Among 14 crystals that contain hafnium, we look for one whose density comes to 7.722 g/cm³, allowing 0.200 g/cm³. The density is obtained with LDA in VASP, candidate by candidate. The following table gives the mean atomic mass, known already, for all candidates.

<table>
<tr><th>candidate</th><th>mean atomic mass (u)</th></tr>
<tr><td>HfGeSn2O8 (P-1)</td><td>51</td></tr>
<tr><td>Hf4AlGeC2 (P-6m2)</td><td>105</td></tr>
<tr><td>HfTi2C2N (I4mm)</td><td>52</td></tr>
<tr><td>Hf2TiTaO8 (Pmm2)</td><td>59</td></tr>
<tr><td>La2HfPbO6 (P2_1/c)</td><td>76</td></tr>
<tr><td>SrHfP2 (R-3m)</td><td>82</td></tr>
<tr><td>ZrHfV2W2 (Pmma)</td><td>123</td></tr>
<tr><td>HfCo2 (cubic Laves)</td><td>99</td></tr>
<tr><td>HfWO5 (Amm2)</td><td>63</td></tr>
<tr><td>HfSi (Cmmm)</td><td>103</td></tr>
<tr><td>HfSi5N8 (Pm)</td><td>31</td></tr>
<tr><td>SrCaHf2O6 (P4/mmm)</td><td>58</td></tr>
<tr><td>Hf2SiGeO8 (I-4)</td><td>49</td></tr>
<tr><td>Hf3Ti2MoN6 (P-62m)</td><td>68</td></tr>
</table>

For crystals that contain hafnium, earlier results link a higher mean atomic mass to a higher density in most cases. The choice of the next candidate follows this rule.

We begin with HfCo2, which gives 13.105 g/cm³. Above the target as it is, this result calls for a crystal with a lower mean atomic mass. The choice falls on HfSi5N8, with 31 u, which gives 4.545 g/cm³. Drawing a straight line through the last two points, one expects the target at a mean atomic mass of roughly 56 u. The nearest remaining crystal is SrCaHf2O6, with 58 u, which yields 7.269 g/cm³. A straight line through the last two results puts the target at a mean atomic mass of about 62 u. Of the crystals left, HfWO5 comes nearest, at 63 u, and gives 7.623 g/cm³. Since this falls within the tolerance, the search is complete and this crystal is the answer.